### Search over the biaxial strain in the (001) plane for a target volume per atom of AlCu (C2/m)

At which biaxial strain in the (001) plane does the volume per atom of AlCu (C2/m) come to 13.724 Å³, within 0.030 Å³? This is determined with PET-OMat-S in UPET. Calculations are available for -2.4, -1.2, 0, +1.2 and +2.4 % only.

The search is started at +2.4 %, which gives 14.343 Å³.

So far the value is too high. +1.2 % is tried next, since stretching a crystal usually gives it more volume. It gives 14.152 Å³.

A straight line through the last two runs reaches the target at about -1.5 %. The nearest available setting, -1.2 %, gives 13.793 Å³.

Since the last step fell short, the setting is moved further in the same direction, to -2.4 %. This yields 13.634 Å³.

The results for the neighbouring settings -2.4 % and -1.2 % bracket the target of 13.724 Å³, and no setting in between is available. Neither is within the tolerance. -1.2 % is closest, with 13.793 Å³. By linear interpolation the target corresponds to about -1.7 %.